At which biaxial strain in the (11-20) plane does BaSrO2 (R-3m) reach a minimum direct gap of 2.19 eV, within 0.02 eV? Runs with PBEsol in Quantum ESPRESSO answer this. We can compute at -3.6, -2.4, -1.2 and 0 %, and at no setting in between.

Run 1: 0 %, result 2.51 eV. Starting at an end of the range gave a value that was too high. That leaves settings on one side only. The next run uses -1.2 % and gives 2.44 eV.

Still short of the target. Further on, at -2.4 %: 2.33 eV. The last two runs put the target at about -3.9 % on a straight line. The closest setting, -3.6 %, gives 2.20 eV. This is within tolerance of the target, so the search ends.